**Which biaxial strain in the (0001) plane brings NiPtRu2 (P3m1) to the target density?**

The aim is to find the biaxial strain in the (0001) plane at which NiPtRu2 (P3m1) reaches a density of 13.88 g/cm³, to within 0.02 g/cm³. We use optB88-vdW calculations, run in CP2K 2026.2. Calculations are only available at the following settings: -1.5, -1, -0.5 and 0 %.

The starting point is 0 %, with a result of 13.75 g/cm³. So far the result is too low. We know that stretching a crystal usually lowers its density, and that points the search toward -1 %. The run with -1 % gave 13.92 g/cm³. The runs at -1 % and 0 % fall on either side of the target, so we go to -0.5 % in between and obtain 13.83 g/cm³. Neither -1 % nor -0.5 % gets within the tolerance of the target, although 13.88 g/cm³ sits between their results and the two settings are neighbours. The closer result belongs to -1 %, at 13.92 g/cm³. Drawing a straight line between the two results, the target would be reached at about -0.78 %.